This section asks one question. What share of Si replaced by Sn gives Si5GeC4 (I-4) a lattice parameter a of 7.5951 Å, within 0.0500 Å? Runs with PET-OMat-S+D3(BJ) in UPET settle it. The available settings are 0, 40, 60, 80 and 100 %. No others can be used.

At 100 %, the first run yields 8.2976 Å.

The search started from an extreme setting. That run gave a value that was too high. All remaining settings therefore lie on one side. The next choice was 60 %, which gave 7.8276 Å.

Drawing a straight line through the last two results gives about 40 %. The run at 40 %, the nearest setting, yields 7.6048 Å.

This matches the target within the tolerance, so the search ends after three runs.